For Zr5CN4 (C2/m), the biaxial strain in the (001) plane is varied until the volume per atom comes to 12.38 Å³ within 0.03 Å³. Runs use MACE with MACE-MPA-0. Each run must use one of the following settings: 0, +1, +2 and +3 %.

Starting at +2 %, the result is 12.71 Å³. The value is too high, and stretching a crystal usually gives it more volume. The next setting is therefore +1 %, with a result of 12.54 Å³. The linear estimate from the last two runs is about +0.1 %. The next run uses the nearest available setting, 0 %, and gives 12.37 Å³. This is within the tolerance, so the search ends.